A crystal with the wanted minimum direct gap among crystals that contain aluminium

The question was which of 13 crystals that contain aluminium has a minimum direct gap of 0.6 eV, within 0.1 eV. I calculated the minimum direct gap one candidate at a time with PBEsol in Quantum ESPRESSO. From calculations done before, the mean nearest-neighbour distance of each candidate is as follows:

```
candidate	structure	mean nearest-neighbour distance (Å)
AlGa2P3	Imm2	2.36
AlInBN3	P2_1	1.73
LaAlAg2O4	C2/m	2.02
YAlInN3	I4mm	2.09
GaAlN2	P4/mmm	2.07
GaAl3As4	Cm	2.46
YSc2AlN4	Pm	2.03
Al2InAs2P	I-4m2	2.46
Al4SbAs3	P3m1	2.49
SrLiAlF6	P312	1.91
ScAlO3	R32	1.96
Al3InN4	Pm-3m	2.13
Al2CO	P-6m2	1.99
```

Among crystals that contain aluminium, a larger mean nearest-neighbour distance has mostly gone with a smaller minimum direct gap in earlier results. That steered which candidate I picked next. Starting with Al2CO, I got a minimum direct gap of 1.8 eV. That is too high, so the next candidate needed a larger mean nearest-neighbour distance: Al3InN4, with 2.13 Å. It gave 3.2 eV. That moved away from the target. So for Al3InN4 the mean nearest-neighbour distance alone doesn't decide it. To bring the value down, I chose GaAl3As4, with a larger mean nearest-neighbour distance of 2.46 Å, and it gave 1.3 eV. With the result too high, Al4SbAs3 came next because of its larger mean nearest-neighbour distance (2.49 Å). It gave 0.6 eV. Since this is within the tolerance, this crystal is the answer, found after four runs.